How the strain along [100] under uniaxial stress is chosen to give GaAlAs2 (Cm) a wanted mean nearest-neighbour distance

Here it is shown how the strain along [100] under uniaxial stress can be found at which the mean nearest-neighbour distance of GaAlAs2 (Cm) equals 2.4624 Å to within 0.0006 Å. Each run is a calculation with PBEsol in GPAW 26.7.0. For this question, the settings at which runs can be carried out are -1.6, -0.8, 0, +0.8 and +1.6 %, and no others.

The first run is made at 0 %, and a value of 2.4606 Å is obtained.

So far the result is too low. It is known that stretching a crystal usually moves its atoms apart. Accordingly, +0.8 % is tried next, and 2.4628 Å is obtained.

The target is therefore met within the tolerance, and the search ends here after two runs.

For exactly 2.4624 Å, a setting of about +0.655 % would be needed, if the runs are interpolated.